Among 12 crystals of space group P4_2/mmc, we look for one with a maximum zone-centre phonon frequency without LO shift of 596 cm⁻¹, within 20 cm⁻¹, calculating the maximum zone-centre phonon frequency without LO shift with PBEsol in the unnamed plane-wave code for one candidate at a time.

For reference, the table below lists the mean nearest-neighbour distance of each candidate, taken from earlier calculations.

| candidate | mean nearest-neighbour distance (Å) |
|---|---|
| TiPtMo2 | 2.5456 |
| PdO | 2.0207 |
| LiPbN | 2.1259 |
| MoH | 1.8186 |
| MnO | 1.9285 |
| BaSrHfTiO6 | 2.1542 |
| AgGeAs | 2.5463 |
| ReW3 | 2.5712 |
| CuPbAs | 2.4812 |
| NbPtMo2 | 2.5773 |
| AgPbAs | 2.6216 |
| TaW3 | 2.6115 |

In earlier results for crystals of space group P4_2/mmc, candidates with a larger mean nearest-neighbour distance mostly had a lower maximum zone-centre phonon frequency without LO shift, so we let the mean nearest-neighbour distance steer the search. First in line is MnO. Its maximum zone-centre phonon frequency without LO shift is 628 cm⁻¹. Since the value is too high, the next candidate should have a larger mean nearest-neighbour distance. We chose PdO, with 2.0207 Å, and found 602 cm⁻¹. This meets the target of 596 cm⁻¹ within the tolerance, so the search ends with this crystal.